Search among crystals of space group R3m for a specified maximum zone-centre phonon frequency without LO shift

The question addressed here is which of 13 crystals of space group R3m reaches a maximum zone-centre phonon frequency without LO shift of 331 cm⁻¹, with a tolerance of 20 cm⁻¹. It is answered by calculating the maximum zone-centre phonon frequency without LO shift with PET-OMat-S in UPET, candidate by candidate.

The table below shows the bulk modulus of each candidate, as obtained in earlier calculations.

```
candidate	bulk modulus (GPa)
ZrCrCN	231.52
MgZn3Cd3Se7	47.85
Li4CuAgBi2	41.52
MnCuTeSe	64.52
Li3Ti2Ir3B	140.89
Al3In2P5	71.99
Ga4InBi5	34.76
Al3In2Bi5	33.69
Ga5Sb2P3	57.07
InBAsP	73.24
Ga3B2P5	98.75
ZrHf6C4N3	237.75
Zr2Co2SbP	145.05
```

Among crystals of space group R3m, earlier results indicate that a higher bulk modulus mostly goes with a higher maximum zone-centre phonon frequency without LO shift. The choice of candidates follows this trend.

For the first candidate, MgZn3Cd3Se7, the calculation yields 301 cm⁻¹. Too low. The search turns to Ga5Sb2P3, whose bulk modulus of 57.07 GPa is higher, and finds 344 cm⁻¹. This lies within the tolerance around the target of 331 cm⁻¹, so this crystal is the one sought. The search required two runs.